The question is which of 12 crystals that contain cobalt has a bulk modulus of 363 GPa, to within 5 GPa. The bulk modulus is calculated for one candidate at a time with MACE-MPA-0 in MACE. The table below gives the volume per atom of every candidate, taken from earlier calculations.

| candidate | structure | volume per atom (Å³) |
|---|---|---|
| TiTa2NbCo8 | R3m | 12.688 |
| KYCo2O6 | P4/mmm | 11.043 |
| CoPtSi4 | R-3m | 14.617 |
| Co2NiCu2 | R3m | 11.336 |
| CoAg2Sn | F-43m | 16.881 |
| CoPt | P4/mmm | 13.527 |
| ZnCoRuGe | F-43m | 12.974 |
| Zn2CdCoO4 | Pm | 13.388 |
| CoNiB2 | P4/mmm | 7.668 |
| TiCo6AgC2 | P4/mmm | 10.680 |
| CrCoCl2F2 | Cmmm | 16.453 |
| FeCo2Ni4Cu | Pmm2 | 11.219 |

Previous results suggest that, for crystals that contain cobalt, the bulk modulus is mostly lower where the volume per atom is larger. Candidates are picked with this in mind. Starting with FeCo2Ni4Cu: 192 GPa. Below target, hence a candidate with a smaller volume per atom: CoNiB2, with 7.668 Å³, giving 364 GPa. That is the one. Two runs in all.